## Which strain along [100] under uniaxial stress gives ZrHfO4 (Pc) the wanted density

The task is to find the strain along [100] under uniaxial stress at which ZrHfO4 (Pc) has a density of 7.779 g/cm³, to within 0.004 g/cm³. The calculations use MACE-MPA-0+D3(BJ) in MACE 0.3.16. The choice of settings is limited to -1, -0.5, 0, +0.5 and +1 %.

A first run at +0.5 % returns 7.790 g/cm³. The value so far is too high. Since stretching a crystal usually lowers its density, the next run uses +1 %. It gives 7.772 g/cm³. The search ends without a setting inside the tolerance. The results for +0.5 % and +1 %, which are neighbours, enclose the target of 7.779 g/cm³. Of these, +1 % comes closest with 7.772 g/cm³. Drawing a straight line between them gives about +0.81 % for the target.